The task is to find the pressure at which the density of NiPtSi (half-Heusler) reaches 11.591 g/cm³, within 0.050 g/cm³. Calculations with r2SCAN in the unnamed plane-wave code answer it. Settings are fixed in advance. They are 0, 5, 10, 15 and 20 GPa, and runs are possible at these only.

The search starts at 0 GPa. The result is 10.858 g/cm³.
So far the result is too low. Since pressure raises the density, the search moves to 5 GPa. That run gives 11.130 g/cm³.
A linear estimate from the last two runs points to about 13.5 GPa. The closest setting that can be used is 15 GPa. The result there is 11.610 g/cm³.
That is close enough to 11.591 g/cm³. No further runs are needed.

Below is the full list of runs. The rows follow the order of the calculations.

| pressure (GPa) | density (g/cm³) |
|---|---|
| 0 | 10.858 |
| 5 | 11.130 |
| 15 | 11.610 |